Here the biaxial strain in the (100) plane serves as the setting to be tuned. The goal is a density of 6.21 g/cm³ for Ba2ZrTiO6 (P4/mmm), within 0.01 g/cm³, as calculated with PBEsol in VASP. The available runs cover the settings -0.5, 0, +0.5 and +1 %. No other setting can be run.

The first run, at 0 %, gives 6.17 g/cm³.

The last result was too low. The correction follows from the fact that stretching a crystal usually lowers its density. The next run was made at -0.5 %. This gave 6.21 g/cm³. This result lies within the tolerance, so the search ends here.